## Search over strain along [001] under uniaxial stress for a chosen band gap of ZrHf3O8 (I-42m)

The aim is to find the strain along [001] under uniaxial stress that brings the band gap of ZrHf3O8 (I-42m) to 4.45 eV, with a tolerance of 0.01 eV. Runs were done with PBEsol in GPAW. Runs can only be performed at the following settings: 0, +1, +2 and +3 %.

The initial run was done at +2 % and yields 4.43 eV. This is too low, and from one run the direction to go is not known, so a second run is made at +3 %. It gives 4.45 eV. That lies within the tolerance, and no further runs were needed.